We searched for the biaxial strain in the (001) plane that brings the band gap of AlAs (zinc blende) to 2.358 eV within 0.020 eV, using GLLB-SC in GPAW. Structures were relaxed beforehand with PBE. The possible settings are -3, -2, -1 and 0 %, and no others.

Starting at 0 %, we obtain 2.588 eV. With the first run at an extreme setting and its value too high, the search can only continue to one side. -1 % gives 2.472 eV.

From a straight line through the last two runs, the estimate is -2.0 %. The run at -2 %, nearest to it, gives 2.352 eV. The target, 2.358 eV, is met within tolerance, and the search ends.